Calculations with PBE in GPAW 26.7.0 are used to search 10 crystals of space group R3m. The target is a minimum direct gap of 4.630 eV, with a tolerance of 0.100 eV. One candidate is calculated at a time. The table gives the mean atomic mass of each candidate. These values are known in advance.

```
candidate  mean atomic mass (u)
HfTiPb2O6                 73.68
Zr4SeS7                   55.69
SnPbTeS                  121.39
BaSrAsI                  106.69
Ca3SiO5                   25.37
Zr2SiGeO8                 34.26
CdSnSeS                   85.54
SrTiO3                    36.70
RbK3SeS4                  45.55
Zn3SiO5                   33.80
```

Earlier results for crystals of space group R3m show a pattern. Those with a higher mean atomic mass mostly have a smaller minimum direct gap. This guides the choice of candidates.

1. A first calculation, for HfTiPb2O6, gives a minimum direct gap of 2.762 eV.
2. The value is too low. A lower mean atomic mass is called for, so Zr2SiGeO8 comes next (34.26 u). The result is 4.588 eV.

The search is complete after two runs. This is the crystal sought.